## Looking through yttrium-doped crystals that contain oxygen for a given change in volume per atom

The question is which of 9 yttrium-doped crystals that contain oxygen has a change in volume per atom of 0.9 %, within 0.2 %. The change in volume per atom is calculated for one candidate at a time with r2SCAN in the unnamed plane-wave code. The distance to the site's neighbours of each candidate is known from earlier calculations and is listed below.

\begin{tabular}{lrrr}
\hline
candidate & crystal structure & defect & mean distance to neighbours (Å) \\
\hline
BaBiO3 & C2/m & Y-doped, cell of 30 atoms & 2.2883 \\
Zr3HfO8 & I-42m & Y-doped, cell of 48 atoms & 2.2490 \\
BaTiO3 & P4mm & Y-doped, cell of 40 atoms & 2.7711 \\
MgVO2 & C2/m & Y-doped, cell of 32 atoms & 2.2595 \\
SrTiO3 & I4/mcm & Y-doped, cell of 40 atoms & 2.6783 \\
IrO2 & P4\_2/mnm & Y-doped, cell of 24 atoms & 2.1530 \\
Hf3TiO8 & P-43m & Y-doped, cell of 48 atoms & 2.1198 \\
HfNb3O6 & R-3 & Y-doped, cell of 40 atoms & 2.2198 \\
ZrO2 & P4\_2/nmc & Y-doped, cell of 24 atoms & 2.2762 \\
\hline
\end{tabular}

Earlier results for yttrium-doped crystals that contain oxygen show that those with a larger distance to the site's neighbours mostly have a smaller change in volume per atom. This guides the choice of the next candidate. Y-doped HfNb3O6 is calculated first and gives 1.2 %. Above target. The next choice is Y-doped Zr3HfO8, with a larger distance to the site's neighbours of 2.2490 Å, giving 1.0 %. So this is the crystal that fits the target of 0.9 %. The search ends after two runs.